Using PET-OMAD-S in UPET, I looked for the biaxial strain in the (001) plane that brings the maximum zone-centre phonon frequency without LO shift of TiAl2 (Cmmm) to 352.2 cm⁻¹, to within 2.0 cm⁻¹. Keep in mind that we can run it at -3.6, -2.4, -1.2 and 0 %, and at no other setting.

The first setting tried was 0 %, and it gave 345.6 cm⁻¹. The first run was at one end of the available settings, and its result came out too low. That leaves only the settings on one side, so the next run used −1.2 %, which gives 356.2 cm⁻¹. −1.2 % and 0 % are neighbouring settings, and the target of 352.2 cm⁻¹ lies between their results, but neither comes within the tolerance. The closer of the two is −1.2 %, at 356.2 cm⁻¹. A straight line between the two results would reach 352.2 cm⁻¹ at about −0.7 %.